Among 10 crystals of space group Pnma that contain chlorine, the one with a band gap of 5.10 eV, within 0.20 eV, was sought by calculating one candidate after another with PBEsol in VASP 6.6.1. The following table gathers the volume per atom of the candidates, taken from earlier calculations.

| candidate | volume per atom (Å³) |
|---|---|
| CaCl2 | 22.353 |
| BaCl2 | 28.215 |
| Li2HClO | 14.468 |
| KClO3 | 17.259 |
| CdBiS2Cl | 23.236 |
| CsPbCl3 | 32.458 |
| PbCl2 | 25.547 |
| BiSeCl | 27.739 |
| KFeCl3 | 22.362 |
| CsClO3 | 22.065 |

Among crystals of space group Pnma that contain chlorine, a larger volume per atom has mostly gone along with a smaller band gap in earlier results, which served as a guide in this search.

For KClO3, the first candidate, the calculated band gap is 5.55 eV. Since the result lies above the target, the next candidate has a larger volume per atom. It is CsClO3, at 22.065 Å³, and it gives 5.56 eV. The value for CsClO3 runs counter to the rule of thumb and moves away from the target, so the volume per atom alone does not settle the matter, and the search continues. To bring the value down, the search moves to a larger volume per atom and takes KFeCl3 (22.362 Å³), which gives 0.00 eV. Since the result lies below the target, the next candidate has a smaller volume per atom. It is CaCl2, at 22.353 Å³, and it gives 5.00 eV. The value is close enough to 5.10 eV to identify this crystal as the one sought, after four runs.